This search looked for the shear strain between [11-20] and [1-100] that brought the band gap of Ca2HN (P-3m1) to 2.66 eV, with a tolerance of 0.01 eV, using HSE06@PBE in GPAW. Before these calculations, the structures had been relaxed with PBE. Only the settings 0, +1.5, +3 and +4.5 % were available for the runs.

A first calculation was made at 0 %. The result was 2.73 eV.
A value that was too high came from the first run, which had used the setting at the end of the range. The search therefore continued with +1.5 % on the only side left, and this run gave 2.69 eV.
A straight line through the last two runs reached the target at about +2.6 %. The nearest setting available was +3 %, which gave 2.66 eV.
This met the tolerance, and no further runs were needed. In total, three runs were made.